# Searching crystals that contain silver for a chosen Young's modulus

Here the task was to find, among 10 crystals that contain silver, a crystal with a Young's modulus of 28 GPa (tolerance 3 GPa). We worked through them one by one with PBEsol calculations in VASP.

From earlier calculations we already had the formation energy of each candidate, listed below.

```
candidate    structure  formation energy (eV/atom)
CuAg3I4          P-43m                      -0.333
ScInAg2S4         P2/m                      -0.775
GaCuAg            P3m1                       0.018
NaAgBr2           R-3m                      -1.017
AgBiSe2           R-3m                      -0.259
Al3Ag           P4/mmm                      -0.033
Sc2Ag2TeSe3       Fmm2                      -0.832
K2AgP             Cmcm                      -0.340
ScAg4             I4/m                      -0.231
ScAg2AsS4         P2/m                      -0.650
```

The choice was guided by earlier results for crystals that contain silver, where those with a higher formation energy mostly also had a higher Young's modulus.

1. Our first calculation was for GaCuAg and gave a Young's modulus of 77 GPa.
2. With the result above the target, we chose K2AgP, which had a lower formation energy at -0.340 eV/atom, and got 33 GPa.
3. Since the result was above the target, we moved to a lower formation energy and took ScAg2AsS4 (-0.650 eV/atom), which gave 65 GPa.
4. ScAg2AsS4 broke the rule of thumb and moved away from the target, so more than formation energy was at play. The search went on. To bring the value down, the next pick had a lower formation energy. It was NaAgBr2, whose formation energy was -1.017 eV/atom, and the result was 29 GPa.

So this crystal was the one, and the search ended.